Among 8 crystals of space group Fm-3m, one is sought whose band gap lies within 0.20 eV of 4.84 eV. Each candidate is calculated in turn with rSCAN in GPAW. Structural relaxation preceded these calculations and was done with r2SCAN.

The candidates with their known mean atomic mass are as follows.

\begin{tabular}{lr}
\hline
candidate & mean atomic mass (u) \\
\hline
Sr2ZrSnO6 & 48.12 \\
SiF3 & 21.27 \\
PbF3 & 66.05 \\
SnF3 & 43.93 \\
GeF3 & 32.41 \\
In3Au & 135.36 \\
Rb2SnCl6 & 55.82 \\
Cs2RbAgF6 & 57.31 \\
\hline
\end{tabular}

For crystals of space group Fm-3m, previous results show that the band gap is mostly smaller where the mean atomic mass is higher. The next candidate is chosen with this in mind.

The search starts with Cs2RbAgF6, which gives 0.00 eV. The result falls short of the target. The next candidate therefore has a lower mean atomic mass: SiF3 (21.27 u), which gives 4.64 eV. The result matches the target of 4.84 eV, so this crystal is the one looked for, found after two runs.